## Searching crystals that contain aluminium for a target effective hole mass

I look for an effective hole mass of 0.43 mₑ, within 0.03 mₑ, among 12 crystals that contain aluminium. Each candidate is calculated separately with PBEsol in the unnamed plane-wave code.

The band gap of every candidate is already known from earlier calculations. I list them here.

```
candidate	band gap (eV)
AlInS3 (R3c)	1.588
InAlN2 (P-3m1)	1.103
Sc2AlGaN4 (Cm)	0.930
Al4Ga2Sb3As2P (Pm)	0.312
ZnAlSbTe (R3m)	1.095
Al3InSb3As (R3m)	0.511
Al2InSbP2 (P3m1)	0.509
GaAl3N4 (Pm)	3.477
Al3AsP2 (Cm)	1.336
TiAl2O5 (Cmcm)	3.023
Sc2AlN3 (Immm)	0.404
Al3Ga2InAs2P4 (P1)	1.286
```

Previous results for crystals that contain aluminium link band gap and effective hole mass. Those with a larger band gap mostly have a larger effective hole mass, and I choose on that basis.

The first calculation, for Al2InSbP2, gives 0.22 mₑ. Too low a result was obtained, and the next candidate, InAlN2, was picked for its larger band gap of 1.103 eV. Its result is 0.94 mₑ. Linear estimate: the target lies near a band gap of 0.682 eV. The closest remaining candidate is Al3InSb3As (0.511 eV), which gives 0.15 mₑ. A linear estimate gives a band gap of about 0.721 eV. Among the remaining candidates, Sc2AlGaN4 is closest with 0.930 eV. It gives 0.42 mₑ. This crystal fits, which ends the search.